**Picking a crystal by its ionisation energy: a look at films with (11-20) faces**

Which of 10 films with (11-20) faces has an ionisation energy of 4.575 eV, within 0.030 eV? To find out, we calculate the ionisation energy with BLYP in VASP, one candidate at a time. For the geometry, an earlier relaxation with PBE was used.

The table below collects the band gap of each candidate, taken from earlier calculations.

<table>
<tr><th>candidate</th><th>crystal structure</th><th>film</th><th>band gap (eV)</th></tr>
<tr><td>SnPbTe2(11-20)</td><td>R-3m</td><td>9.2 Å</td><td>0.8</td></tr>
<tr><td>CdTe(11-20)</td><td>wurtzite</td><td>11.7 Å</td><td>1.4</td></tr>
<tr><td>CdPbTe2(11-20)</td><td>R-3m</td><td>9.0 Å</td><td>0.7</td></tr>
<tr><td>InAuTe2(11-20)</td><td>R3m</td><td>9.3 Å</td><td>0.7</td></tr>
<tr><td>SiGe5(11-20)</td><td>P3m1</td><td>8.1 Å, H-capped</td><td>1.0</td></tr>
<tr><td>MgZnO2(11-20)</td><td>P3m1</td><td>6.6 Å</td><td>2.3</td></tr>
<tr><td>MgSnAs2(11-20)</td><td>R3m</td><td>4.3 Å</td><td>1.2</td></tr>
<tr><td>Pb5SeS4(11-20)</td><td>R-3m</td><td>4.3 Å</td><td>1.7</td></tr>
<tr><td>CaCd2As2(11-20)</td><td>P-3m1</td><td>8.9 Å</td><td>0.4</td></tr>
<tr><td>GaCuAsBr(11-20)</td><td>R3m</td><td>8.1 Å</td><td>1.3</td></tr>
</table>

Past results for films with (11-20) faces point the way, since a larger band gap in these crystals has mostly come with a higher ionisation energy.

We start with MgSnAs2(11-20), which comes out at 5.136 eV. The result is above the target, so we turn to a crystal with a smaller band gap, namely CdPbTe2(11-20) (0.7 eV), which gives 4.580 eV. This crystal fits the target of 4.575 eV, and the search ends here.